## Which strain along [001] under uniaxial stress brings the band gap of SiO2 (rutile) to a set value

The task is to find the strain along [001] under uniaxial stress at which the band gap of SiO2 (rutile) reaches 4.901 eV, within 0.040 eV. We answer it with PBE calculations in Quantum ESPRESSO. Calculations are available only at -3, -1.5, 0, +1.5 and +3 %, so the answer has to be chosen from among these settings.

A first calculation at −3 % yields 5.458 eV.
We started at one end of the available settings, and the value there is too high. Only the settings on the opposite side can help, so the next run uses 0 % and yields 5.074 eV.
A straight line through the last two runs reaches the target at about +1.4 %. The nearest available setting is +1.5 %, which gives 4.881 eV.
This meets the target of 4.901 eV within the tolerance, which ends the search.